### Screening crystals of 5 elements for a desired band gap

Among 8 crystals of 5 elements, a crystal is sought whose band gap is 2.61 eV, within 0.10 eV. Each candidate is calculated in turn with r2SCAN+D3(BJ), using the unnamed code. Before these calculations, the structures were relaxed with PBEsol, which is not the method used here. Known values of the mean atomic mass for the candidates are as follows.

| candidate | structure | mean atomic mass (u) |
|---|---|---|
| Na3AgSb4Se7S | Cm | 78.0 |
| Sc2AlGaSiO8 | Cm | 26.4 |
| AlGaIn2As3P | Cm | 72.8 |
| AlGa2In3As3P3 | Cm | 69.0 |
| Al3Ga4InSb4As4 | Pm | 78.8 |
| ZrHfSi3GeN8 | Pm | 38.5 |
| RbKAlAgF6 | F-43m | 37.3 |
| Na2Ag2Sb4Se7S | Cm | 83.4 |

Earlier results for crystals of 5 elements show that those with a higher mean atomic mass mostly have a smaller band gap. This guides the choice of candidates.

The search begins with AlGaIn2As3P. Its band gap is calculated as 0.99 eV. This is too low, so a crystal with a lower mean atomic mass is taken next: ZrHfSi3GeN8, whose mean atomic mass is 38.5 u. It gives 2.62 eV. This lies within the tolerance of the target, and the crystal is the one looked for. The search ends after two runs.